# LaLuAl2O6 (I-42m): the biaxial strain in the (001) plane required for a prescribed density

For LaLuAl2O6 (I-42m), we searched for the biaxial strain in the (001) plane yielding a density of 7.204 g/cm³ within 0.010 g/cm³, with each run calculated at the PET-OMat-S level in UPET 0.3.1. Runs can be carried out only at -1.5, -0.75, 0, +0.75 and +1.5 %, with no intermediate settings.

Starting at 0 %, we obtain 7.273 g/cm³.

With the current value too high, the choice of the next setting follows from the fact that stretching a crystal usually lowers its density. Accordingly, +0.75 % is calculated next and yields 7.205 g/cm³.

With this result inside the tolerance, the search stops, having taken two runs in total.